Matching a target volume per atom of SiC (P6_3mc) through adjustment of the biaxial strain in the (0001) plane

Calculations with Tersoff in LAMMPS are used to find the biaxial strain in the (0001) plane at which the volume per atom of SiC (P6_3mc) matches 10.62 Å³, with a tolerance of 0.03 Å³. Runs were possible at -1.5, -0.75, 0, +0.75 and +1.5 % only, and the discussion below is confined to these settings.

Beginning at +0.75 %, the first run returns 10.49 Å³. At +1.5 %, the calculation gives 10.63 Å³. This setting was selected because the preceding value was too low and because stretching a crystal usually gives it more volume. This is sufficiently close to the target value of 10.62 Å³, and the search ends here. Interpolation between the calculated points indicates that exactly 10.62 Å³ would correspond to a setting of about +1.446 %.